Suppose a band gap of 0.81 eV is required, within 0.10 eV. Which of 10 crystals of three elements provides it? We calculate candidates one at a time, using FLEUR with PBEsol. Already available for each candidate is its mean atomic mass, as listed here.

```
candidate  structure  mean atomic mass (u)
AlBN2           R-3m                  16.5
CdSiO3          R-3c                  37.7
AlB2N3         I-4m2                  15.1
ErTlSe2         R-3m                 132.4
Ge4PbS5       I4/mmm                  65.8
Ga3SbP2         Imm2                  65.5
NaYS2           R-3m                  44.0
Hf2GaPt         Pmmm                 155.4
ScRh3C         Pm-3m                  73.1
VCr5Co4       P4/mmm                  54.7
```

For crystals of three elements, a higher mean atomic mass mostly goes with a smaller band gap, as earlier results show. We use this to choose.

1. To start, we take VCr5Co4, which gives 0.00 eV.
2. To bring the value up, the next candidate has a lower mean atomic mass: AlBN2 (16.5 u). It returns 2.65 eV.
3. From a linear estimate, the target corresponds to a mean atomic mass near 43.0 u. The closest remaining crystal is NaYS2, at 44.0 u, and its result is 2.14 eV.

Taken together, the results so far and the rule that guided the search place the wanted crystal at a mean atomic mass between 44.0 u and 54.7 u. None of the untried candidates falls in that interval, so the search ends here without a match. The closest result was that of VCr5Co4, at 0.00 eV.